# Tuning the distance to the site's neighbours of MoAs2 (C2/m) by share of Mo replaced by Ta

At which share of Mo replaced by Ta does the distance to the site's neighbours of MoAs2 (C2/m) come to 2.7748 Å, within 0.0010 Å? We answer this with calculations using PET-OMAD-S in UPET 0.3.1. Runs are possible only at 0, 8.33, 16.67 and 25 %, and the search therefore stays within this set.

We start at 8.33 % and obtain 2.7993 Å.
This is too high, and one run does not show which way to go, so we make a second run at 16.67 %. It gives 2.8028 Å.
The direction is wrong. We switch to the other side with a run at 0 %, which yields 2.7751 Å.
This is close enough to the target of 2.7748 Å, and the protocol ends after three runs.

Below we list the runs described so far, one row per run, in order of execution.

| share replaced (%) | mean distance to neighbours (Å) |
|---|---|
| 8.33 | 2.7993 |
| 16.67 | 2.8028 |
| 0 | 2.7751 |